The volume per atom of SiPbP2 (P3m1) as a function of biaxial strain in the (0001) plane

At what biaxial strain in the (0001) plane is the volume per atom of SiPbP2 (P3m1) equal to 24.94 Å³, within 0.05 Å³? We settle this with SevenNet-l3i5+D3(BJ) calculations in SevenNet. In this set of calculations, runs are possible at -1.6, -0.8, 0, +0.8 and +1.6 % and nowhere in between.

A first run at 0 % comes out at 24.71 Å³. So far the result is too low. We know that stretching a crystal usually gives it more volume. That points us to +0.8 %, and this run gives 24.95 Å³. That meets the target, so we stop after two runs. Between the runs, interpolation suggests 24.94 Å³ is reached precisely at about +0.767 %.